Which of the crystals of space group Pm that contain germanium has the Debye temperature we are after

Here is the search for a Debye temperature of 335.8 K, within 20.0 K, among 13 crystals of space group Pm that contain germanium. Each candidate was calculated in turn with PET-OMat-S in UPET.

Here are the known values of the mean atomic mass for all the candidates.

| candidate | mean atomic mass (u) |
|---|---|
| CoNiPt2Ge4 | 99.8 |
| PdRu3Ge4 | 87.5 |
| Ni2Ir2SiGe3 | 93.5 |
| Ge12SnPb3 | 100.7 |
| Si5GeP2N6 | 25.6 |
| Ti3WSi2Ge2 | 66.1 |
| Co3Ni5Si3Ge | 52.3 |
| Si2Ge5C5 | 39.9 |
| Co2PdRuGe4 | 77.0 |
| Co3PdSi3Ge | 55.0 |
| Co2Pt2Si3Ge | 83.1 |
| Pd3Pt2IrGe3 | 124.4 |
| SiGeSn4N8 | 49.1 |

Earlier results for crystals of space group Pm that contain germanium show that those with a higher mean atomic mass mostly have a lower Debye temperature, so I used that to guide the choice.

The first candidate was CoNiPt2Ge4, and its Debye temperature came out as 307.5 K. That is too low, so the next candidate needed a lower mean atomic mass: Ni2Ir2SiGe3, with 93.5 u. It gave 346.5 K. Since this is within the tolerance, this crystal is the answer, found after two runs.